Using UPET with PET-OMat-S, we calculate the longitudinal speed of sound of 17 crystals of space group P-3m1, one at a time, until one reaches 4.53 km/s within 0.10 km/s. Earlier calculations provide the following volumes per atom for the candidates.

```
candidate   volume per atom (Å³)
Co6AgIr                     12.3
ZrHf3Al4N8                  10.5
ZrCrN2                      10.9
HfTaNbC3                    11.7
Nb2N3                       10.7
CoCu                        11.3
VFeAs2                      14.9
Co2NiRu3                    12.4
HfTiVN3                     10.1
PdPtTe4                     25.8
ZrWN2                       11.2
Ni2SeS                      14.4
GeSn2S3                     23.3
Al2PdSi2                    17.4
MnCo6                       10.7
Nb2InAsS4                   20.5
Zr2NbCN2                    12.0
```

In earlier results for crystals of space group P-3m1, candidates with a larger volume per atom were mostly those with a lower longitudinal speed of sound. This informs which one we try next.

1. MnCo6 comes first, and its longitudinal speed of sound is 4.99 km/s.
2. The result is above the target. Next is Co6AgIr, with a larger volume per atom of 12.3 Å³, giving 4.79 km/s.
3. A straight line through the last two results puts the target at a volume per atom of about 14.4 Å³. The closest remaining candidate is Ni2SeS (14.4 Å³), which gives 4.58 km/s.

This crystal fits the search, and no further candidates need to be checked.